At which number of layers does the minimum direct gap of GaSe (P6_3mc) come to 1.6 eV, within 0.1 eV? Calculations with PBE+D3 in SIESTA 5.4.2 answer this. Structures: relaxed in advance with PBE+D3(BJ), not with the method used for these values. The accessible settings are limited to 1, 2, 3 and 4 layers.

The first run, at 3 layers, gives 1.4 eV. This is below the target. One run does not show which direction to go, so a second run is made at 2 layers. It gives 1.6 eV. This is within tolerance of the target, and the search ends.